Search for a target effective electron mass among crystals of three elements

Calculations with mBJ in VASP 6.6.1 determine the effective electron mass of 8 crystals of three elements, one at a time, until one comes to 0.4 mₑ, within 0.1 mₑ. Before these calculations, all structures had been relaxed with r2SCAN+D3(BJ).

The following values of minimum direct gap come from earlier calculations on the candidates.

| candidate | structure | minimum direct gap (eV) |
|---|---|---|
| In2Se2S | P-3m1 | 1.52 |
| MgSnO2 | P4mm | 3.08 |
| AlB7N8 | Cm | 3.79 |
| ZnH6C2 | P2_1/c | 5.96 |
| Al4Se3S | P3m1 | 3.05 |
| ZnSnO2 | P4mm | 2.73 |
| InSbSe3 | R3m | 0.92 |
| CdSnO2 | P4mm | 1.74 |

For crystals of three elements, earlier results link the minimum direct gap to the effective electron mass: where the minimum direct gap is larger, the effective electron mass is mostly larger. The choice of candidates follows this. For InSbSe3, the first candidate, the effective electron mass comes out as 0.2 mₑ. Too low, so the search moves to a larger minimum direct gap. In2Se2S, with 1.52 eV, gives 0.4 mₑ. This crystal satisfies the target, and no further candidates are needed.